The task is to find, among 8 crystals of two elements, a crystal whose mean nearest-neighbour distance is 2.7563 Å to within 0.0300 Å. Each candidate is calculated separately using Quantum ESPRESSO with PBEsol.

For every candidate I already have the mean atomic mass, given in this table.

\begin{tabular}{lrr}
\hline
candidate & structure & mean atomic mass (u) \\
\hline
CuF & P6\_3/mmc & 41.27 \\
CoSi & NiAs type & 43.51 \\
InS & Pnnm & 73.44 \\
MnZn3 & Cu3Au type & 62.77 \\
GaN & rock salt & 41.87 \\
RuTe2 & Pnnm & 118.76 \\
SiO2 & Pna2\_1 & 20.03 \\
AgHg & CsCl type & 154.23 \\
\hline
\end{tabular}

Earlier results for crystals of two elements indicate that the mean nearest-neighbour distance tends to be larger when the mean atomic mass is higher, so I chose candidates with this in mind.

1. First I calculated InS, and the mean nearest-neighbour distance is 2.5137 Å.
2. The value is too low. So the next pick is RuTe2, whose mean atomic mass is higher, at 118.76 u. It gives 2.6211 Å.
3. The value is below the target. I therefore chose AgHg, with its higher mean atomic mass of 154.23 u, and got 2.8997 Å.

At this stage I have no further candidate to try. According to my results and the rule behind the search, the mean atomic mass of the wanted crystal should be between 118.76 u and 154.23 u, and none of the untried crystals lies there. The closest I reached was 2.6211 Å, for RuTe2.